Aim: find the strain along [001] under uniaxial stress at which ZrHfO4 (P-4m2) has a band gap of 4.257 eV, within 0.009 eV. Calculations with PBE in VASP 6.6.1. Settings that can be run are limited to -1.6, -0.8, 0, +0.8 and +1.6 %.

First run at −1.6 %: 4.116 eV.
The starting setting was the end of the available range, and its value was too low. The search can move in one direction only. Next: −0.8 %, giving 4.191 eV.
From a linear estimate through the last two points, the target lies at about −0.10 %. The nearest setting available is 0 %, which gives 4.259 eV.
The target was 4.257 eV, and this result is within tolerance. Done.